This section searches 12 crystals of space group P3m1 for one whose density is 6.06 g/cm³, within 0.09 g/cm³. Each candidate is calculated in turn with PBE+D3(BJ) in GPAW.

The table below gives the known mean atomic mass of each candidate.

<table>
<tr><th>candidate</th><th>mean atomic mass (u)</th></tr>
<tr><td>Sn2Te2SeS</td><td>101</td></tr>
<tr><td>HfSn3Se6S2</td><td>89</td></tr>
<tr><td>Li4Ga4Se5S3</td><td>50</td></tr>
<tr><td>Mo4Te4Se3S</td><td>97</td></tr>
<tr><td>VMo3Se4S4</td><td>65</td></tr>
<tr><td>VAsBr</td><td>69</td></tr>
<tr><td>Zn3In2Te6</td><td>108</td></tr>
<tr><td>TiSnS4</td><td>49</td></tr>
<tr><td>TiSn3Se6S2</td><td>78</td></tr>
<tr><td>CaZnAsI</td><td>77</td></tr>
<tr><td>CuSbPI</td><td>86</td></tr>
<tr><td>Zr2HfSeS5</td><td>67</td></tr>
</table>

The search is guided by earlier results for crystals of space group P3m1, in which those with a higher mean atomic mass mostly also have a higher density.

The first result is that of TiSn3Se6S2: 5.51 g/cm³.

The result is too low. Turning to a higher mean atomic mass, the next candidate is HfSn3Se6S2 (89 u), which gives 6.05 g/cm³.

The crystal therefore meets the condition, and no further candidates need to be checked.